Question: which of 13 crystals that contain potassium has a band gap of 2.32 eV, within 0.10 eV? The band gap is calculated with WC in GPAW, one candidate at a time. The geometries come from an earlier relaxation with PBE.

The mean atomic mass is known for all of them. It is listed below.

```
candidate,mean atomic mass (u)
K4BeP2 (R-3m),32.5
K2Au8GeSn3 (Fmm2),148.8
K2InAuI6 (P4/mmm),115.1
KLuS2 (R-3m),69.5
KLaNb2Se6 (P4/mmm),83.8
KAu4Sn2 (I4/mcm),152.1
K2AlAuI6 (P4/mmm),106.4
RbKGeF6 (P3m1),34.6
KNbO3 (Amm2),36.0
KTaAlBiO6 (P4mm),55.2
KTlF4 (I4/mcm),53.2
KBiO2 (P6_3/mmc),70.0
CsKSnCl6 (F-43m),55.9
```

Earlier data on crystals that contain potassium help here. Those with a higher mean atomic mass tend to have a smaller band gap. So the mean atomic mass points to the next candidate.

1. KTaAlBiO6 is calculated first. It gives 2.08 eV.
2. Since the result is too low, the next candidate has a lower mean atomic mass. This is KTlF4, with 53.2 u. Its result: 2.29 eV.

The tolerance is met, so this is the crystal we wanted.